Which pressure gives BaAl2SnO6 (P4/mmm) a density of 6.814 g/cm³, to within 0.030 g/cm³? This is determined by calculations with PET-OMAD-S in UPET. Only the settings 0, 4, 8, 12 and 16 GPa are available for runs.

A first calculation at 0 GPa yields 6.311 g/cm³. The current value is too low. Since pressure raises the density, the next run uses 4 GPa, which gives 6.451 g/cm³.

From the last two runs, a linear estimate gives roughly 14.4 GPa. The closest setting that can be used is 16 GPa. It yields 6.812 g/cm³. That meets the target of 6.814 g/cm³. Search complete.